**Finding the pressure that gives Sc (hcp) the wanted mean nearest-neighbour distance**

For Sc (hcp), we look for the pressure at which the mean nearest-neighbour distance comes to 3.127 Å, allowing 0.004 Å either way. We use PET-OMat-S in UPET 0.3.1 for each calculation. Only the settings 0, 1.5, 3 and 4.5 GPa can be used for the runs, so we have to pick from this list.

Our first run is at 1.5 GPa. It gives 3.180 Å.

So far the value is too high. Here some physics helps: pressure usually brings the atoms closer together. Following that, we try 3 GPa and get 3.153 Å.

With a straight line through the two latest results, we expect the target near 4.4 GPa. The nearest setting we have is 4.5 GPa, and there we get 3.129 Å.

Good, that lies within the tolerance of the target value. The search ends here.